For Ta3NbAs3P (C2), we search for the biaxial strain in the (001) plane at which the mean nearest-neighbour distance equals 2.5905 Å within 0.0004 Å. All runs use PBE in GPAW. Runs are possible at 0, +0.8, +1.6 and +2.4 %, and at no other setting.

We start at 0 % and obtain 2.5863 Å. The current result is too low. We use the fact that stretching a crystal usually moves its atoms apart and choose +0.8 % as the next setting. This run gives 2.5907 Å.

This matches the target 2.5905 Å within the tolerance, so no further run is needed. The search uses two runs. An interpolation between the runs gives about +0.764 % for exactly 2.5905 Å.